Which of 8 point defects in crystals that contain tellurium has a change in volume per atom of -0.727 %, within 0.090 %? The change in volume per atom is calculated for one candidate at a time with rVV10 in the unnamed plane-wave code.

From earlier calculations, the candidates have the following distances to the site's neighbours.

```
candidate     crystal structure                      defect  mean distance to neighbours (Å)
W2Mo2Te5Se2S                 Cm  As-doped, cell of 24 atoms                             2.58
W3MoTe8                   P-6m2                    4.17% As                             2.57
SiTe2                 CdI2 type                    5.56% Au                             2.83
Bi3SbTe5Se                   Cm  Hg-doped, cell of 40 atoms                             3.29
GeSb2Te2S2                  R3m                    7.14% Cl                             3.17
ZrWTe2S2                  P-6m2  As-doped, cell of 24 atoms                             2.56
BiTe                      P-3m1   I-doped, cell of 36 atoms                             3.34
WMoTe2Se2                  P3m1                    16.7% Sb                             2.84
```

Among point defects in crystals that contain tellurium, a larger distance to the site's neighbours has mostly gone with a larger change in volume per atom in earlier results. The choice of candidates follows this rule.

1. Calculation begins with As-doped ZrWTe2S2, whose change in volume per atom is -1.558 %.
2. Too low, so the search turns to a larger distance to the site's neighbours, choosing SiTe2 with 5.56% Au (2.83 Å), which gives 0.012 %.
3. To lower the result, As-doped W2Mo2Te5Se2S, with a smaller distance to the site's neighbours of 2.58 Å, is calculated next: -1.178 %.

No untried candidate has a distance to the site's neighbours between 2.58 Å and 2.83 Å, the interval in which the sought crystal is expected to lie according to the results so far and the rule guiding the search. The search therefore closed with As-doped W2Mo2Te5Se2S as the closest case, at -1.178 %.